For TaC (rock salt), we look for the strain along [001] under uniaxial stress at which the density comes to 14.622 g/cm³, allowing 0.020 g/cm³ either way. We use PBE in CP2K 2026.2 for each calculation. One practical point before we go on: calculations can be done only at -1.5, 0, +1.5 and +3 %.

For a start, we try 0 %, which gives 14.449 g/cm³. So far the value is too low. Here some physics helps: stretching a crystal usually lowers its density. Following that, we try −1.5 % and get 14.617 g/cm³. We have hit the target of 14.622 g/cm³ closely enough, so no more runs are needed. In total the search took two runs.